Among 12 crystals that contain germanium, we look for a formation energy of -1.500 eV/atom, allowing 0.070 eV/atom. Candidates are calculated one after another with MACE-MPA-0 in MACE 0.3.16.

Earlier calculations provide the following mean nearest-neighbour distances for the candidates.

```
candidate           mean nearest-neighbour distance (Å)
Si2Ge (C2/m)                                     2.3801
Ni4SiGe (P-6m2)                                  2.3472
Zr2SiGe (Pmmm)                                   2.7422
Co3NiSi3Ge (Pm)                                  2.2947
MnCu2GeS4 (Pmn2_1)                               2.2963
GeO2 (R32)                                       1.7608
Zr2SiGe3 (Cm)                                    2.6585
Be2GeSnBi4 (I-4)                                 2.6030
Ca2TiGeO6 (R3)                                   1.9807
NiPdGe2 (P4mm)                                   2.4768
WSiGe (Cm)                                       2.6127
CoNiPd2Ge2 (P-6m2)                               2.4949
```

For crystals that contain germanium, earlier results suggest that the formation energy is mostly higher where the mean nearest-neighbour distance is larger, and the search follows this trend. Be2GeSnBi4 comes first, and its formation energy is 0.234 eV/atom. The value is above the target. The next candidate should have a smaller mean nearest-neighbour distance. Ca2TiGeO6 has 1.9807 Å, and it gives -2.823 eV/atom. Drawing a straight line through the latest two results gives a mean nearest-neighbour distance of about 2.2500 Å. We calculate Co3NiSi3Ge (2.2947 Å) and obtain -0.455 eV/atom. After three runs, the search ends without a match. The results so far, together with the rule guiding the search, place the wanted mean nearest-neighbour distance between 1.9807 Å and 2.2947 Å, but none of the untried candidates falls in that range. The closest result was that of Co3NiSi3Ge, at -0.455 eV/atom.